## Al2Ga3P5 (Cm): determination of the share of P replaced by As that yields a specified mean nearest-neighbour distance

The aim is to find the share of P replaced by As at which the mean nearest-neighbour distance of Al2Ga3P5 (Cm) reaches 2.420 Å, within 0.005 Å. This is determined by calculations with PET-OMAD-S in UPET. Only the settings 0, 40, 60, 80 and 100 % can be used for the runs.

The search was started at 0 %, where a value of 2.358 Å was obtained. A value that was too low was obtained with the first run, which used an extreme setting. Settings on one side only are left to be tried. 60 % was run next and yielded 2.388 Å.

The step was too small. A run further along, at 80 %, resulted in 2.417 Å. The target of 2.420 Å is thereby met within the tolerance, and the search was stopped.

All runs described above are listed in the following table in the order in which they were carried out.

| share replaced (%) | mean nearest-neighbour distance (Å) |
|---|---|
| 0 | 2.358 |
| 60 | 2.388 |
| 80 | 2.417 |